For K4NaCl5 (I4/m), I determine with PBE calculations in VASP the pressure at which the lattice parameter c comes to 6.105 Å within 0.030 Å. For this question I was limited to 0, 2, 4 and 8 GPa.

A first calculation at 0 GPa results in 6.291 Å. At this point my result was too high. It is known that pressure usually shortens the lattice parameters, so the next setting I chose was 4 GPa, and it yielded 5.963 Å.

Drawing a straight line through the two most recent results, I place the target at about 2.3 GPa. The calculation at 2 GPa, the closest setting available, yields 6.097 Å. This matches the target of 6.105 Å within the tolerance, so I stopped the search after three runs.